We want the strain along [11-20] under uniaxial stress at which the density of InBSbN (R3m) reaches 6.325 g/cm³, within 0.005 g/cm³, and we find it with PBEsol calculations in the unnamed plane-wave code. The settings we can actually compute are -1.5, -0.75, 0, +0.75 and +1.5 %, and that is the full list.

At 0 %, our first calculation gives 6.351 g/cm³.
Right now we are too high. Here the physics helps: stretching a crystal usually lowers its density. That points us to +0.75 %, which gives 6.327 g/cm³.
That is within the tolerance, so we stop here after two runs.